From a set of 14 crystals of two elements, a crystal with a maximum zone-centre phonon frequency without LO shift of 285 cm⁻¹ (tolerance 20 cm⁻¹) is sought. The calculations are carried out with PET-OMat-S in UPET, for one candidate at a time.

The mean atomic mass of each candidate is already known and is listed below.

```
candidate         mean atomic mass (u)
SbSe3 (P4/mmm)                   89.67
FePd (R-3m)                      81.13
PdO (P4_2/mmc)                   61.21
TaSi2 (I4/mmm)                   79.04
Nb3Al5 (P4/mmm)                  51.70
TiAl2 (fluorite)                 33.94
LaB6 (Pm-3m)                     29.11
Al3Pd2 (P-3m1)                   58.76
Cr3Si (Fm-3m)                    46.02
Sc4C3 (R-3m)                     30.84
Al5Cu (R-3c)                     33.08
AgMo (P4/mmm)                   101.91
LiTi2 (P6_3/mmc)                 34.22
TiRu (P4/nmm)                    74.47
```

Earlier results for crystals of two elements show that those with a higher mean atomic mass mostly have a lower maximum zone-centre phonon frequency without LO shift. This trend guides the choice of the next candidate. For the first candidate, SbSe3, the calculation yields 108 cm⁻¹. This lies below the target. With its lower mean atomic mass of 74.47 u, TiRu is calculated next and gives 282 cm⁻¹. This lies within the tolerance around the target of 285 cm⁻¹, so this crystal is the one sought. The search required two runs.